### Finding a target electron affinity among single layers

Among 12 single layers, we want one whose electron affinity is 3.015 eV, within 0.100 eV. The electron affinity is calculated for each candidate in turn, with HSE06 in VASP. Structural relaxation was done separately and earlier, with PBE.

The band gap for each candidate is already known from earlier calculations:

| candidate | band gap (eV) |
|---|---|
| Mo3Se4S2 | 1.983 |
| InI | 2.791 |
| VReSe4 | 1.495 |
| SiC | 3.335 |
| AgPb4ClO4 | 3.849 |
| GdYBr6 | 5.385 |
| ZrHfS4 | 2.025 |
| Hf2Sn2TeSe4S3 | 0.647 |
| AuCl | 3.449 |
| Cu2ReBr6 | 1.931 |
| MgCdBr4 | 4.611 |
| SiP | 2.650 |

Within single layers, the electron affinity is mostly smaller when the band gap is larger, based on earlier results. We lean on that here.

Starting with SiP, we get an electron affinity of 3.628 eV. Too high. Next is AuCl, whose band gap is larger at 3.449 eV, and it gives 3.103 eV. So this is the one, and the search ends here.